Among 12 crystals that contain nickel, a crystal with a density of 8.013 g/cm³, within 0.100 g/cm³, is sought. Each candidate is calculated in turn with PBEsol using VASP. The table below gives the known mean atomic mass of each candidate.

\begin{tabular}{lr}
\hline
candidate & mean atomic mass (u) \\
\hline
NiGe3 (Fm-3m) & 69 \\
Al3Ni (Pnma) & 35 \\
In2Ni3S2 (R-3m) & 67 \\
YNiC2 (Amm2) & 43 \\
NiSi3 (Fm-3m) & 36 \\
Ni3Ge (Cu3Au type) & 62 \\
YNi2B2C (I4/mmm) & 40 \\
AlNi3 (R-3m) & 51 \\
AlNi (rock salt) & 43 \\
NiO2 (P-3m1) & 30 \\
AlNi2 (P-3m1) & 48 \\
NiSn3 (Fm-3m) & 104 \\
\hline
\end{tabular}

Earlier results for crystals that contain nickel show that a higher mean atomic mass mostly comes with a higher density. This trend guides the choice of candidates. For YNi2B2C, the first candidate, the density comes out as 6.288 g/cm³. With the result too low, the search turns to a higher mean atomic mass. In2Ni3S2, with 67 u, gives 7.131 g/cm³. This is below the target, so the next candidate has a higher mean atomic mass: NiGe3, with a mean atomic mass of 69 u. It gives 7.332 g/cm³. The result is too low. The next candidate, NiSn3, has a higher mean atomic mass (104 u) and gives 7.995 g/cm³. The result agrees with the target of 8.013 g/cm³ within the tolerance. The search ends with this crystal.